The question here is at which strain along [010] under uniaxial stress the band gap of Al2InSbAs2 (Imm2) reaches 1.11 eV, within 0.01 eV. We answer it with LAK calculations in VASP 6.6.1. All calculations start from crystal structures relaxed with PBEsol. The available settings are limited to -0.8, 0, +0.8 and +1.6 %.

We start at 0 % and get 1.19 eV.
Since the value is too high and one run shows no direction, we add a run at +0.8 %. It comes out at 1.15 eV.
Drawing a straight line through the last two results, we expect the target near +1.60 %. We take the closest available setting, +1.6 %, and get 1.11 eV.
This lies within the tolerance around the target of 1.11 eV, and the search stops after three runs.